## Search for a specified Debye temperature among crystals of space group P4/mmm that contain selenium

Calculations with PBE in Quantum ESPRESSO are used to search 8 crystals of space group P4/mmm that contain selenium for a Debye temperature of 184.4 K, within 4.0 K. One candidate is calculated at a time. The mean atomic mass of each candidate is already known and is listed below.

| candidate | mean atomic mass (u) |
|---|---|
| Ca2TeSe | 71.68 |
| Pb2TeSe | 155.24 |
| BaSrSeO | 79.98 |
| Sr2SeS | 71.57 |
| Cd2SeS | 83.96 |
| Sr2TeSe | 95.45 |
| Pb2SeS | 131.36 |
| Li4PbSe2I2 | 71.86 |

Previous results for crystals of space group P4/mmm that contain selenium suggest that a higher mean atomic mass is mostly accompanied by a lower Debye temperature. The next candidate is chosen on this basis.

The search begins with Ca2TeSe. Its Debye temperature is calculated as 277.3 K.

To lower the result, the next crystal has a higher mean atomic mass: Pb2SeS, at 131.36 u. Its calculation gives 207.2 K.

The linear estimate based on the last two results corresponds to a mean atomic mass of approximately 150.77 u. The next candidate is therefore Pb2TeSe, with 155.24 u, which gives 183.8 K.

This crystal meets the target of 184.4 K within the tolerance and is the one sought.